## Search for the strain along [1-100] under uniaxial stress that gives AlN (wurtzite) a target band gap

The strain along [1-100] under uniaxial stress is to be found at which AlN (wurtzite) has a band gap of 3.81 eV, within 0.01 eV. Calculations are done with PBE in GPAW 26.7.0. No settings other than -1.2, 0, +1.2 and +2.4 % are available for runs.

First, -1.2 % is tried, giving 4.08 eV. An extreme setting was used first and produced a result above the target. Only one side of the range is left to search. 0 % gave 4.00 eV. The last two runs, joined by a straight line, point to about +2.8 %. At +2.4 %, the nearest available, 3.82 eV is obtained. This is close enough to the target. The search was completed in three runs.